Finding the biaxial strain in the (0001) plane that gives VCr2AlO6 (R3) a chosen volume per atom

The question is this. At which biaxial strain in the (0001) plane does the volume per atom of VCr2AlO6 (R3) reach 10.103 Å³, within 0.020 Å³? We answer it with calculations using SevenNet-0+D3(BJ) in SevenNet. The choice is restricted. Runs are possible at -2, -1, 0, +1 and +2 %, and not at values in between.

The first run, at 0 %, gives 9.932 Å³. Here the result is too low. Since stretching a crystal usually gives it more volume, we can tell where to look rather than guess. The next run uses +1 %, and it yields 10.014 Å³.

The last two runs define a straight line. It meets the target at about +2.1 %, so we take the nearest setting, +2 %. The result is 10.098 Å³. That value is near enough to the target, so we stop after three runs.